**Locating the biaxial strain in the (001) plane at which Al3In (I4/mmm) reaches a target Fermi velocity**

Calculations with PBEsol in FLEUR determine at which biaxial strain in the (001) plane the Fermi velocity of Al3In (I4/mmm) comes to 13.63 ×10⁵ m/s within 0.04 ×10⁵ m/s. The available settings are limited to -1, 0, +1 and +2 %.

We start at 0 % and obtain 14.09 ×10⁵ m/s. Since one run alone does not reveal the direction and the value is too high, we try +2 % next and obtain 13.38 ×10⁵ m/s.

From a straight line through the two most recent runs, the target lies at roughly +1.3 %. At +1 %, the closest available setting, we find 13.61 ×10⁵ m/s. This value is within the tolerance, which ends the search.